It is to be found which of 12 films that contain calcium reaches a minimum direct gap of 5.028 eV to within 0.200 eV. For this, PBE calculations in Quantum ESPRESSO 7.5 are run on one candidate at a time. Values of mean nearest-neighbour distance from earlier calculations are given below for each candidate.

| candidate | crystal structure | film | mean nearest-neighbour distance (Å) |
|---|---|---|---|
| CaMg2Bi2(11-20) | P-3m1 | 4.8 Å | 2.9684 |
| CaMg2BiAs(11-20) | – | 10 Å, As at the surface | 2.7834 |
| SrCaTeS(11-20) | R3m | 8.8 Å | 2.8595 |
| CaTi2O5(010) | Pmmn | 11.8 Å | 1.8817 |
| SrCaBr4(11-20) | R-3m | 10.4 Å | 2.9844 |
| CaSO4(110) | F-43m | 6.0 Å | 1.6078 |
| CaWO4(001) | I4_1/a | 8.6 Å | 1.9039 |
| Ca2PbF6(10-10) | P-3m1 | 10.4 Å | 2.3005 |
| CaCd2As2(11-20) | P-3m1 | 4.5 Å | 2.7443 |
| CaAl2Si2(11-20) | P-3m1 | 4.2 Å | 2.5739 |
| CaCdF4(101) | P4/mmm | 6.4 Å | 2.3459 |
| CaMoO4(001) | I4_1/a | 8.7 Å | 1.8872 |

In choosing candidates, use is made of earlier results for films that contain calcium, in which a smaller minimum direct gap was mostly found where the mean nearest-neighbour distance was larger. A first calculation was made for CaCdF4(101), giving 4.255 eV. The value is too low. The search moves to a smaller mean nearest-neighbour distance. For Ca2PbF6(10-10), with 2.3005 Å, the result is 4.764 eV. Since the result was too low, CaWO4(001) was chosen next for its smaller mean nearest-neighbour distance of 1.9039 Å. A value of 3.991 eV was obtained. With CaWO4(001), the result moved in the wrong direction, contrary to the rule of thumb. The mean nearest-neighbour distance alone is evidently not decisive, and the search was carried on. To bring the result up, a candidate with a smaller mean nearest-neighbour distance is needed. The next calculation is for CaSO4(110), with a mean nearest-neighbour distance of 1.6078 Å, and gives 5.096 eV. This crystal is therefore taken to be the one sought, and the search is concluded after four runs.